Search among crystals that contain zinc for a given band gap

Target: band gap of 2.33 eV, within 0.10 eV, among 12 crystals that contain zinc. Method HSE06@PBE, program GPAW 26.7.0, one candidate per run. Prior to these calculations, all structures had been relaxed with PBE.

The candidates are listed with their known mean atomic masses:

\begin{tabular}{lrr}
\hline
candidate & structure & mean atomic mass (u) \\
\hline
MgZn2CdTe4 & Pmm2 & 97.2 \\
CdZnS2 & P6\_3mc & 60.5 \\
BaZnO2 & P3\_121 & 58.7 \\
Zn4B3SbO10 & Cm & 32.0 \\
Zn2SiGeN4 & Pc & 35.9 \\
ZnCd2S3 & Imm2 & 64.4 \\
CaZn2TeS2 & Imm2 & 60.4 \\
Zn3Cd3Te4Se2 & P3m1 & 100.1 \\
MgZn5Pb2Te8 & P3m1 & 111.7 \\
CdZnS2 & Ima2 & 60.5 \\
ZnBe3O4 & I-42m & 19.6 \\
Ba2ZnHgO4 & P2 & 75.6 \\
\hline
\end{tabular}

The selection was guided by earlier results for crystals that contain zinc, according to which those with a higher mean atomic mass mostly have a smaller band gap.

1. The first candidate is BaZnO2. Its band gap comes out as 3.85 eV.
2. Too high. Next is MgZn2CdTe4, whose mean atomic mass is higher (97.2 u). Result: 1.87 eV.
3. The value falls short of the target. A lower mean atomic mass is chosen, that of ZnCd2S3 (64.4 u), giving 2.16 eV.
4. Below target, hence a candidate with a lower mean atomic mass: CdZnS2 (P6_3mc) (mean atomic mass 60.5 u) gives 2.26 eV.

This result meets the target of 2.33 eV, so the crystal sought has been found, after four runs.